Ionisation energy of films that contain gallium: search for a target value

To find which of 13 films that contain gallium has an ionisation energy of 5.24 eV within 0.05 eV, candidates are calculated singly with PBE in VASP 6.6.1. Geometries were taken from a prior relaxation with PBEsol. Below is the band gap of each candidate, taken from earlier calculations.

| candidate | crystal structure | film | band gap (eV) |
|---|---|---|---|
| GaIn2As3(11-20) | P3m1 | 8.4 Å | 0.978 |
| Ga3AlAs4(11-20) | P3m1 | 10.0 Å | 1.264 |
| LaGaO3(100) | Pnma | 11.0 Å | 2.720 |
| GaCuSe2(110) | I-42d | 3.9 Å | 1.878 |
| GaCuSeS(010) | Cc | 11.5 Å | 1.100 |
| Al2GaInO6(10-10) | P-3m1 | 8.2 Å | 1.716 |
| Al2Ga2InSb5(11-20) | R3m | 8.8 Å | 0.661 |
| Al2GaAs3(010) | Imm2 | 18.1 Å | 0.931 |
| LiGaS2(11-20) | P3m1 | 15.2 Å | 1.438 |
| ScGaN2(11-20) | R3m | 8.3 Å | 1.567 |
| GaAlAs2(11-20) | P3m1 | 10.0 Å | 1.304 |
| GaN(110) | zinc blende | 8.0 Å | 1.546 |
| Al3GaO6(11-20) | R-3 | 7.3 Å | 3.058 |

Earlier data on films that contain gallium show that the ionisation energy is mostly higher where the band gap is larger. This holds for films that contain gallium and directs the search. The search starts with Al2GaInO6(10-10), which gives 6.02 eV. Too high, so the search moves to a smaller band gap. GaIn2As3(11-20), with 0.978 eV, gives 4.91 eV. A straight line through the last two results puts the target at a band gap of about 1.197 eV. Ga3AlAs4(11-20) comes nearest among those left, at 1.264 eV, and gives 5.16 eV. The last two results, joined by a straight line, point to a band gap of about 1.356 eV. GaAlAs2(11-20), at 1.304 eV, is the closest left and gives 5.26 eV. This crystal satisfies the target, and no further candidates are needed.